**Tuning the strain normal to the plane of C (P6_3/mmc) by biaxial strain in the (0001) plane**

At what biaxial strain in the (0001) plane does C (P6_3/mmc) have a strain normal to the plane of 0.078 %, within 0.020 %? Calculations with rev-vdW-DF2 in Quantum ESPRESSO 7.5 answer this. Calculations are available only at the following settings: -1, -0.5, +0.5 and +1 %.

The search begins at -1 %, with a result of -0.199 %. Too low a value at the very first setting, which lies at one end of the range, leaves settings on one side only. Of these, -0.5 % is tried next and gives -0.098 %.

On a straight line through the previous two results the target falls at about +0.37 %. Running at +0.5 %, the nearest setting, gives 0.070 %. With 0.070 % at +0.5 %, the 0.078 % target is reached after three runs.